Share of Se replaced by S as a means of setting the lattice parameter a of YbSe (rock salt)

Using the unnamed code with r2SCAN, we determine the share of Se replaced by S at which the lattice parameter a of YbSe (rock salt) comes to 5.72 Å, allowing a tolerance of 0.01 Å. Runs are limited to 0, 25, 50, 75 and 100 %, and no intermediate settings are available.

We begin at 50 %, which gives 5.70 Å. As the result is too low and the direction of change is not yet known, a second calculation follows at 0 %. It yields 5.82 Å. The runs at 0 % and 50 % fall on either side of the target, so we continue at 25 %, between them, and find 5.76 Å. Between the neighbouring settings 25 % and 50 % the result passes the target of 5.72 Å, but neither of them falls within the tolerance. Of the two, 50 % comes closest, with 5.70 Å. Interpolating linearly, the target would be reached at about 42 %.

All runs mentioned in this section appear in the table that follows, arranged in the order of their execution.

| share replaced (%) | a (Å) |
|---|---|
| 50 | 5.70 |
| 0 | 5.82 |
| 25 | 5.76 |